**Finding the strain along [11-20] under uniaxial stress that gives Ga6In2Se5S3 (P3m1) a chosen band gap**

Below, the strain along [11-20] under uniaxial stress is varied for Ga6In2Se5S3 (P3m1) until its band gap lies within 0.01 eV of 0.81 eV. The calculations were done in VASP with PBE+D3(BJ). Calculations are available only at the following settings: -1.6, -0.8, 0, +0.8 and +1.6 %.

The first run, at 0 %, gives 0.77 eV. Too low. Since one point says nothing about the direction, we make a second run at +1.6 %, which gives 0.64 eV.

A straight line through the last two runs reaches the target at about −0.49 %. The nearest setting available is −0.8 %, which gives 0.83 eV. The search ends without a match. Between −0.8 % and 0 % the result crosses 0.81 eV, yet both miss the tolerance. −0.8 % comes closest, giving 0.83 eV. By linear interpolation, the target would be reached near −0.53 %.